Our goal here is a density of 5.5 g/cm³ for AlCdAsSe (R3m), within 0.1 g/cm³. We vary the share of Al replaced by Ga and calculate each setting with r2SCAN in VASP. The runs are limited to 0, 33.3, 66.7 and 100 %, and nothing in between.

At 33.3 %, our first calculation gives 5.0 g/cm³.

We're below the target, but with a single run we can't tell which direction helps. So we run at 0 % and get 4.8 g/cm³.

We move away from the target with that step. So we turn around and try 66.7 %, which gives 5.2 g/cm³.

The last step helps but doesn't reach the target, so we continue to 100 %. That gives 5.5 g/cm³.

That falls inside the tolerance around the target, and we are done after four runs.